We seek the share of Sc replaced by Mn at which the shear modulus of ScS (rock salt) equals 58.65 GPa to within 0.80 GPa. The calculations use r2SCAN as implemented in GPAW 26.7.0. Runs are limited to 0, 25, 50 and 100 %, and no intermediate settings are available.

Starting at 50 %, we obtain 48.28 GPa.

This is too low, and a single run does not show which way to go, so a second run is made at 100 %. It gives 43.45 GPa.

Since the last step moved away from the target, the next setting is 25 %, in the opposite direction. The result is 56.79 GPa.

The direction was correct, but the step was not large enough, so a run at 0 % follows. It yields 58.96 GPa.

The deviation from the target is now within the tolerance. In all, four runs were made.

From an interpolation between the runs, exactly 58.65 GPa would lie near 3.6 %.